## The pressure that brings LaScNiO4 (I4mm) to a chosen lattice parameter c

The lattice parameter c of LaScNiO4 (I4mm) should come to 11.6311 Å, within 0.0040 Å. The question is which pressure achieves this, and MACE-MPA-0 calculations in MACE settle it. The calculations could be run only at 0, 2, 4 and 6 GPa.

At 0 GPa, the first calculation yields 11.6871 Å. So far the value is too high. Physics tells us that pressure usually shortens the lattice parameters. That points the search toward 4 GPa. The run there gives 11.6285 Å. The value falls within the tolerance. With two runs, the search is complete. Interpolating between the calculated points gives about 3.82 GPa for exactly 11.6311 Å.